**Screening crystals that contain germanium by mean nearest-neighbour distance**

The question is which of 14 crystals that contain germanium reaches a mean nearest-neighbour distance of 2.6772 Å, to within 0.0300 Å. Each candidate is calculated separately with SevenNet-0, using SevenNet. The mean atomic mass is known for all candidates and is given below.

```
candidate          mean atomic mass (u)
CoGe (CsCl type)                   65.8
Hf2GeSnO8 (Cm)                     56.4
AgGe2BiP4 (I-4)                    73.3
Si6GeC5 (P3m1)                     25.1
Si6GeC3 (Cm)                       27.7
Al2SiGeO7 (Cm)                     24.2
GeSnSb4Se8 (Cm)                    93.6
Pd3GeSn2 (R-3m)                   104.9
ScGeSbSe4 (I-4m2)                  79.3
Ge3SnO8 (Cmmm)                     38.7
TiSiGe (F222)                      49.5
ZnAg2GeS4 (I-42m)                  60.2
Zr4AlGeC2 (P-6m2)                  61.1
Zn4SiGeSn2N8 (P1)                  44.5
```

The choice is guided by earlier results for crystals that contain germanium. In these, the crystals with a higher mean atomic mass mostly also have a larger mean nearest-neighbour distance. First, Al2SiGeO7 is calculated. The result is a mean nearest-neighbour distance of 1.7136 Å. Too low. Following the rule of thumb, we pick GeSnSb4Se8, with a higher mean atomic mass of 93.6 u. The result is 2.6760 Å. The value is within the tolerance. This crystal is therefore the one sought, and the search ends after two runs.